We look for the biaxial strain in the (001) plane that brings the volume per atom of SiO2 (Imma) to 18.10 Å³, with a tolerance of 0.02 Å³. Each run uses non-SCC DFTB in DFTB+. You can run the calculation only at 0, +0.75, +1.5 and +2.25 %.

A first calculation at +2.25 % gives 18.19 Å³.

So far the result is too high. We know that stretching a crystal usually gives it more volume. This tells us which side to search, and the next run uses +1.5 %, which gives 18.10 Å³.

That meets the target within the tolerance. The search ends here, after two runs.